Among 11 crystals that contain tin, one with a mean nearest-neighbour distance of 2.650 Å is wanted, to within 0.030 Å. The mean nearest-neighbour distance is obtained for each candidate in turn with r2SCAN, using VASP. The table below gives the known mean atomic mass of each candidate.

| candidate | structure | mean atomic mass (u) |
|---|---|---|
| Ni3Ag3Sn2 | P4mm | 92.14 |
| In2CuAu4Sn | Pmm2 | 149.97 |
| NaScSn2O6 | P4/mmm | 40.14 |
| ZrSnTe4 | Cmmm | 120.06 |
| CdSnPbSe3 | P3m1 | 112.54 |
| Sn3PbSeS3 | Pm-3m | 92.31 |
| AuSn2Pb2 | Ccc2 | 169.76 |
| MgGe2SnSb4 | Cm | 96.91 |
| CuAg2Sn | Pmn2_1 | 99.50 |
| GeSn2 | P-3m1 | 103.35 |
| HfGa2Cu2SnO8 | Imm2 | 49.41 |

In earlier results for crystals that contain tin, a larger mean nearest-neighbour distance was mostly found where the mean atomic mass was higher. This relation, limited to crystals that contain tin, is used to select candidates.

The search starts with CdSnPbSe3, which gives 2.950 Å.

The result is above the target, which points to a crystal with a lower mean atomic mass. Ni3Ag3Sn2, whose mean atomic mass is 92.14 u, gives 2.657 Å.

Being within the tolerance, this crystal satisfies the search, and no further candidates are examined.